**Crystals of space group Pc screened for a target minimum direct gap**

The task is to find, among 9 crystals of space group Pc, a crystal with a minimum direct gap of 0.7 eV, within 0.1 eV. Candidates are calculated one after another with PBEsol in the unnamed plane-wave code. The table below lists the candidates together with their mean atomic mass, which is already known.

```
candidate  mean atomic mass (u)
ZrTiO4                       34
TaAlO4                       45
PdPtBr4                     104
PdPtI4                      135
Mg2SiGeN4                    26
MgZnSi2N4                    25
PdPtCl4                      74
HfTiO4                       48
ZrSnO4                       46
```

Earlier results for crystals of space group Pc show that those with a higher mean atomic mass mostly have a smaller minimum direct gap. This guides the choice of the next candidate. For PdPtCl4, taken first, the result is 1.2 eV. Since the value lies above the target, PdPtBr4 follows, with its higher mean atomic mass of 104 u. It yields 1.0 eV. The result exceeds the target. The next candidate therefore has a higher mean atomic mass: PdPtI4 (135 u), which gives 0.7 eV. With this value the target of 0.7 eV is met within the tolerance, and this crystal is taken as the one sought.